For YGa4InN6 (Cm), the biaxial strain in the (010) plane is sought at which the density equals 6.05 g/cm³ within a tolerance of 0.01 g/cm³. The calculations use PET-MAD-S 1.6+D3(BJ) in UPET. At settings other than 0, +1.2, +2.4 and +3.6 %, no runs could be done.

The search begins at 0 %, where the result is 6.13 g/cm³.

The current result is too high, and stretching a crystal usually lowers its density. This fixes the side on which the next setting is chosen. At +1.2 % the calculation gives 6.05 g/cm³.

With this value the tolerance is met, and the search is complete.